## Matching a target density within crystals that contain palladium

Search among 10 crystals that contain palladium for a density of 8.055 g/cm³ within 0.100 g/cm³, calculating one candidate at a time with PET-OMAD-S in UPET 0.3.1.

Mean atomic mass, already known, for each candidate:

```
candidate,mean atomic mass (u)
BaSrPd4P4 (C2/m),77.45
PdSi (P2_13),67.25
Ti2Nb2PdSi3 (Pmmm),59.03
Pd2SiGe (P2_1/c),78.39
PdBiSe (P2_13),131.46
PdSi (CsCl type),67.25
PdGe (zinc blende),89.53
SrPd5 (P6/mmm),103.29
BePd2 (I4/mmm),73.95
PdSi2 (fluorite),54.20
```

For crystals that contain palladium, earlier results link a higher mean atomic mass mostly to a higher density, which guides the next choice.

Run 1 is SrPd5, with density at 9.488 g/cm³. To bring the result down, Pd2SiGe was tried, having a lower mean atomic mass of 78.39 u. It gives 8.591 g/cm³. The result is too high, so PdSi (P2_13) follows, its mean atomic mass lower at 67.25 u. Result 8.026 g/cm³. This crystal meets the target of 8.055 g/cm³ within tolerance. Search ends.